At what pressure does MgZn3Se2S2 (P3m1) attain a volume per atom of 22.2 Å³, to within 0.1 Å³? Calculations with PBE+D3(BJ) in SIESTA are used to answer this. Within this study, a crystal can be evaluated at 0, 2, 4 and 8 GPa only.

The initial setting is 2 GPa. This gives 21.6 Å³.
The result up to this point is too low. Given that pressure lowers the volume per atom, the setting 0 GPa is examined next. It gives 22.2 Å³.
The result at 0 GPa, 22.2 Å³, is sufficiently close to 22.2 Å³. In total, two runs were needed.